For Ni3IrSi8 (R-3m), the biaxial strain in the (0001) plane giving an in-plane stress of -6.33 GPa within 0.60 GPa is located by calculations with PBE in CP2K. Calculations are available only at the following settings: -2.4, -1.2, +1.2 and +2.4 %.

The search starts at -1.2 %, with a result of -3.08 GPa. It is known that more stretching needs more tensile stress. As the value was too high, the search moved to -2.4 %, and the result was -5.98 GPa. The result agrees with the target of -6.33 GPa within the tolerance, so no further runs were made.